Task for SrO (rock salt): tune the pressure until the minimum direct gap hits 3.520 eV, within 0.006 eV. All runs use TPSS in Quantum ESPRESSO 7.5. Before these calculations, another method, r2SCAN, relaxes the crystal structures. The setup allows runs at 0, 2, 4, 6 and 8 GPa and at no other settings.

First run at 4 GPa: 3.491 eV.
Below target, direction unknown. Second run at 8 GPa: 3.433 eV.
A straight line through the last two runs reaches the target at about 2.0 GPa. The nearest available setting is 2 GPa, and it gives 3.520 eV.
This is within the tolerance, so the search stops here.